At which biaxial strain in the (0001) plane does Cd4TeSe2S (P3m1) have a strain normal to the plane of 0.908 %? A deviation of up to 0.100 % is accepted. The search uses r2SCAN calculations run in VASP. No runs can be made at settings other than -1.5, -0.75, +0.75 and +1.5 %.

At −0.75 %, the first run gives 0.664 %.

The current value is too low. It is known that a crystal that is stretched in a plane usually gets thinner across it. The next setting is chosen on that basis. The run uses −1.5 %. It gives 1.329 %. The search ends without a match. The target, 0.908 %, falls between the results for −1.5 % and −0.75 %. These two settings are adjacent. Neither lies within the tolerance. The best result is 0.664 %, obtained with −0.75 %. Interpolating linearly gives about −1.03 %.